# On the pressure required for a prescribed density of ZrTi6TaSi8 (Pmm2)

The target is a density of 5.839 g/cm³ for ZrTi6TaSi8 (Pmm2), within 0.020 g/cm³. The corresponding pressure is located by a sequence of r2SCAN calculations in VASP. Only the settings 0, 4, 8 and 12 GPa are accessible to the calculations.

The search begins at 0 GPa, where the value is 5.404 g/cm³.

The current value is too low. It is known that pressure raises the density. The search therefore moves to 4 GPa, which yields 5.565 g/cm³.

From a linear estimate based on the last two runs, the target lies at about 10.8 GPa. The next run is therefore made at 12 GPa, the nearest available setting, and gives 5.839 g/cm³.

Since this is within the tolerance, the search terminates here, having required three runs.